We want to find, among 14 crystals that contain molybdenum, one with a formation energy of −0.26 eV/atom, give or take 0.04 eV/atom. Candidates are calculated one after another with r2SCAN in the unnamed plane-wave code. The table below gives the mean atomic mass of each candidate, which is already known.

| candidate | structure | mean atomic mass (u) |
|---|---|---|
| WMo2 | I4/mmm | 125.25 |
| WMoSi3Ge | Amm2 | 72.78 |
| NbMo3 | Fm-3m | 95.19 |
| MoSb | WC type | 108.86 |
| W3Mo2 | Fmmm | 148.68 |
| HfMoN2 | Pnnm | 75.61 |
| ZrTaWMoSi8 | P2 | 64.72 |
| CoMo3B3 | Cmcm | 54.17 |
| Hf5WMo2N8 | Pm | 86.27 |
| TaMo5 | P4/mmm | 110.12 |
| ZrTaMo2Si8 | C222 | 57.40 |
| Pd3Rh5Mo | Imm2 | 103.31 |
| NbMo2 | CdI2 type | 94.94 |
| TiTaIrMo | F-43m | 129.25 |

Previous results for crystals that contain molybdenum point to a trend: a higher mean atomic mass mostly comes with a higher formation energy. The search follows this trend.

We start with ZrTaWMoSi8, which gives −0.35 eV/atom. Since the value is too low, a crystal with a higher mean atomic mass comes next. That is WMoSi3Ge, at 72.78 u, and it yields −0.27 eV/atom. The result meets the target of −0.26 eV/atom, so this is the crystal we wanted.